Using the unnamed code with PBEsol, a series of runs is made to locate the pressure at which the lattice parameter a of Cs2Pb2I3Br3 (Pmmm) matches 5.7644 Å to within 0.0080 Å. Calculations can be run only at the following settings: 0, 0.5, 1 and 2 GPa.

At 0 GPa, the starting point, the result is 5.8464 Å. It is known that pressure usually shortens the lattice parameters. With the present value too high, the search therefore moves to 1 GPa, which returns 5.7610 Å. That lies within tolerance of the target of 5.7644 Å, and the search stops after two runs. Interpolation between the results puts the setting for exactly 5.7644 Å at approximately 0.960 GPa.